The question here is which pressure sets the Fermi velocity of AlIr (CsCl type) to 4.28 ×10⁵ m/s, within 0.01 ×10⁵ m/s, and we answer it with r2SCAN calculations in VASP. The available settings are 0, 2, 4 and 8 GPa, and no others.

The first run, at 0 GPa, gives 4.20 ×10⁵ m/s. A first result below the target at the outermost setting leaves only one direction open. The search therefore turns to 4 GPa and finds 4.28 ×10⁵ m/s. The value falls within the tolerance, and the search concludes here.